## Control of volume per atom in Ca3PbO (Pm-3m) by strain along [110] under uniaxial stress

At which strain along [110] under uniaxial stress does the volume per atom of Ca3PbO (Pm-3m) come to 22.57 Å³, within 0.02 Å³? Calculations with AM05, performed in SIESTA 5.4.2, are used to answer this. Calculations are available only at the following settings: -1, 0, +1 and +2 %.

The first run, at 0 %, gives 22.41 Å³.

With the result too low, the next setting is chosen on the side indicated by physics: stretching a crystal usually gives it more volume. The run at +1 % returns 22.56 Å³. The result is close enough to the target, and the search stops after two runs.